**Search over strain along [111] under uniaxial stress for a set density in LaAlO3 (cubic perovskite)**

At what strain along [111] under uniaxial stress does the density of LaAlO3 (cubic perovskite) reach 6.571 g/cm³, within 0.009 g/cm³? Calculations with TPSS in VASP 6.6.1 answer this. Calculations can be run at -4.5, -3, -1.5 and 0 % and at no other settings.

Starting at 0 % gives a value of 6.517 g/cm³. A value that is too low calls for a change of setting. It is known that stretching a crystal usually lowers its density. This points to -1.5 %. With -1.5 %, the value is 6.577 g/cm³.

This is within the tolerance of the target. The search ends. The setting for exactly 6.571 g/cm³ is about -1.35 %, by interpolation between runs.